The search covers 8 crystals of space group Pmc2_1 and seeks a lattice thermal conductivity at 300 K of 127 W/(m K), within 1 W/(m K). Each step is one PBEsol calculation in the unnamed plane-wave code. For all candidates, the mean atomic mass is already available:

\begin{tabular}{lr}
\hline
candidate & mean atomic mass (u) \\
\hline
ZnBeTe2 & 82.4 \\
GaInSbAs & 95.3 \\
MgCdTe2 & 98.0 \\
ZnBeSe2 & 58.1 \\
HfTiO4 & 48.4 \\
ZnBeS2 & 34.6 \\
GaAlN2 & 31.2 \\
MgZnTe2 & 86.2 \\
\hline
\end{tabular}

Since earlier results for crystals of space group Pmc2_1 mostly pair a higher mean atomic mass with a lower lattice thermal conductivity at 300 K, the search is guided by the mean atomic mass. Starting with HfTiO4, the calculation gives 3 W/(m K). Too low, so next a crystal with a lower mean atomic mass: GaAlN2, at 31.2 u. It gives 127 W/(m K). That is the crystal we were looking for, found after two runs.